The density of states near the Fermi level of 8 films with (100) faces is calculated one candidate after another with PBE in Quantum ESPRESSO, until one is within 0.03 states/eV per atom of 0.93 states/eV per atom.

Values of the mean nearest-neighbour distance from earlier calculations are available for the candidates and are summarised below.

| candidate | crystal structure | film | mean nearest-neighbour distance (Å) |
|---|---|---|---|
| Y3CuAg(100) | – | 8 Å, Cu at the surface | 2.890 |
| Cs2ZrAsP(100) | Immm | 5.2 Å | 2.888 |
| LaScSi(100) | I4/mmm | 8.7 Å | 2.890 |
| NiGe(100) | – | 8 Å, Ge at the surface | 2.379 |
| Nb3B2(100) | P4/mbm | 6.2 Å | 2.135 |
| Ni4ReMo(100) | C2/m | 15.3 Å | 2.521 |
| Ti2N(100) | rutile | 7.4 Å | 2.044 |
| Ni4Si3Ge(100) | – | 10 Å, Ge at the surface | 2.313 |

For films with (100) faces, earlier results indicate that the density of states near the Fermi level is mostly higher when the mean nearest-neighbour distance is larger. This rule guided the next choice. Starting with NiGe(100), the calculated density of states near the Fermi level is 0.57 states/eV per atom. The value is under the target. Next is Cs2ZrAsP(100), whose mean nearest-neighbour distance is larger, at 2.888 Å. The result is 0.92 states/eV per atom. Since the result agrees with 0.93 states/eV per atom, this crystal is the one that was looked for.